The task is to find, among 11 films with (110) faces, one with an electron affinity of 5.4 eV within 0.2 eV. Candidates are calculated one by one with PBEsol in ABINIT. Relaxation of the crystal structures was done first, with PBE.

The band gap of each candidate is known from earlier calculations and is listed below.

| candidate | crystal structure | film | band gap (eV) |
|---|---|---|---|
| Si7Te2S12(110) | – | 14 Å, Te at the surface | 1.63 |
| GaP(110) | zinc blende | 5.8 Å | 0.44 |
| Rb2KCl3(110) | – | 8 Å, Rb at the surface | 4.14 |
| Hg3TeS2(110) | – | 7 Å, S at the surface | 0.32 |
| Hg3TeSe2(110) | – | 7 Å, Se at the surface | 0.47 |
| SiS2(110) | – | 14 Å, S at the surface | 2.43 |
| KCl(110) | – | 8 Å, K at the surface | 4.13 |
| HgTe(110) | – | 7 Å, Te at the surface | 0.69 |
| KNa2Cl3(110) | – | 8 Å, Na at the surface | 3.41 |
| BP(110) | zinc blende | 8.0 Å | 0.47 |
| AlP(110) | zinc blende | 17.5 Å | 1.08 |

For films with (110) faces, earlier results link a larger band gap to a smaller electron affinity in most cases. The choice of the next candidate follows this trend.

For the first candidate, AlP(110), the electron affinity comes out as 4.6 eV.

The result is too low. A crystal with a smaller band gap follows, Hg3TeS2(110) at 0.32 eV, and gives 5.3 eV.

Hg3TeS2(110) meets the target with 5.3 eV, after two runs.